**Band gap of crystals that contain tin: search for a set value**

Target: a band gap of 0.869 eV within 0.100 eV. Candidates: 10 crystals that contain tin. Calculations: HSE06, VASP, one at a time. Structures: relaxed with PBEsol before these calculations.

Already available for all candidates is the mean atomic mass:

```
candidate    structure  mean atomic mass (u)
Si2Ge2SnC         P3m1                    55
CdSn4Se5          I4/m                    98
HfGe2SnO8         Cmmm                    48
CaTi2SnO6         P4mm                    35
BaSr3Sn2O8          Cm                    55
Si4GeSn           Imm2                    51
Ge5Sn3              Pm                    90
Ge4SnTe3Se2         Cm                    95
Cs2GeSnCl6      P4/mmm                    67
Si4Ge5Sn            Cm                    59
```

Earlier results for crystals that contain tin show that those with a higher mean atomic mass mostly have a smaller band gap. This guides the choice among the candidates.

1. First, CaTi2SnO6. Result: 2.136 eV.
2. Since the last result is too high, the next candidate has a higher mean atomic mass: Si4GeSn, at 51 u, giving 0.932 eV.

This crystal is the one sought, and the search ends.